### Screening crystals of space group Cm that contain sulfur for a target shear modulus

Task: find which of 11 crystals of space group Cm that contain sulfur has a shear modulus of 21.79 GPa, within 0.90 GPa. The shear modulus is calculated for one candidate at a time, with MACE-MPA-0+D3(BJ) in MACE 0.3.16.

Earlier runs already give the volume per atom for all candidates. See the table.

| candidate | volume per atom (Å³) |
|---|---|
| Bi5SbTe2S7 | 27.514 |
| Sn3Se5S | 25.074 |
| Ga4TeSe2S | 24.912 |
| Al6Se5S | 24.254 |
| Sn6Se11S | 25.543 |
| In8Se7S | 29.799 |
| In6Te2Se3S | 31.429 |
| ZnBe3Te2SeS | 20.073 |
| W2MoSe2S4 | 18.472 |
| Sn3Se2S4 | 23.299 |
| Y4S5O | 21.531 |

For crystals of space group Cm that contain sulfur, earlier results show a trend: those with a larger volume per atom mostly have a lower shear modulus. The search uses this.

We start with W2MoSe2S4. Result: 48.07 GPa. Too high. Next is a crystal with a larger volume per atom: Bi5SbTe2S7, at 27.514 Å³. It gives 15.68 GPa. A straight line through the last two results puts the target at a volume per atom of about 25.808 Å³. Of those left, Sn6Se11S comes nearest (25.543 Å³). It gives 16.38 GPa. Below target. Next candidate: Sn3Se2S4, whose volume per atom is smaller at 23.299 Å³. Result: 22.64 GPa. This is the crystal that was looked for. The search ends after four runs.